# Finding the pressure that gives ReMoO5 (Cc) a wanted lattice parameter b

We want to find the pressure at which ReMoO5 (Cc) attains a lattice parameter b of 4.824 Å, to within 0.006 Å. This is done with a series of calculations using PBE in SIESTA. In answering it, we can draw only on calculations at 0, 2, 4 and 8 GPa, the settings at which runs are possible.

We begin at 0 GPa, where the calculation yields 4.853 Å. The result up to this point is too high. It is known that pressure usually shortens the lattice parameters, so the setting has to be shifted accordingly, and with 4 GPa the calculation gives 4.795 Å. A straight line through the last two runs reaches the target at about 2.0 GPa. The nearest available setting is 2 GPa, and there the result is 4.824 Å. Since this is within the tolerance, no further runs are needed, and the search ends after three runs.